Finding the share of Zn replaced by Mg that gives Zn3CdO4 (Pm) a target band gap

Runs with PBEsol in VASP are used to find the share of Zn replaced by Mg at which the band gap of Zn3CdO4 (Pm) equals 0.3 eV within 0.1 eV. Calculations are available only at the following settings: 0, 33.3, 66.7 and 100 %.

Starting at 33.3 %, the run gives 0.7 eV.

This is too high, and one run does not show which way to go. A second run at 66.7 % gives 1.4 eV.

The linear estimate from the last two runs is about 14 %. We take 0 %, the nearest setting available, and obtain 0.2 eV.

This lies within the tolerance of the target, so the search ends after three runs.